Which of the crystals that contain titanium has the net spin moment per atom I want?

Here the task is to find, among 10 crystals that contain titanium, a crystal whose net spin moment per atom is 0.14 μB, with a tolerance of 0.01 μB. Each candidate is calculated separately with LAK, running VASP 6.6.1. These values rest on structures that had already been relaxed, using PBE rather than the present method.

From earlier calculations I already know the density of states near the Fermi level of each candidate:

| candidate | structure | DOS within 0.2 eV of the Fermi level (states/eV per atom) |
|---|---|---|
| TiTaO4 | I-4m2 | 0.3 |
| TiNbO4 | I-4m2 | 0.4 |
| TiTaO4 | P-4m2 | 0.3 |
| TiCu | Pmma | 0.6 |
| TiCo | CsCl type | 0.5 |
| Sr2TiMoS6 | I4/m | 0.3 |
| Sm2TiAlO6 | R-3 | 0.9 |
| KTiTeO | Pmm2 | 0.2 |
| Ba2TiTaO6 | P4/mmm | 0.2 |
| TiVO4 | I-4m2 | 0.6 |

Among crystals that contain titanium, a higher density of states near the Fermi level has mostly gone with a larger net spin moment per atom in earlier results, so I let that steer the search.

1. Starting with TiCo, I get 0.44 μB.
2. The result is too high. The next candidate should have a lower density of states near the Fermi level, so I take TiTaO4 (I-4m2), with 0.3 states/eV per atom, and obtain 0.14 μB.

This is close enough to the target of 0.14 μB, so I stop here with this crystal after two runs.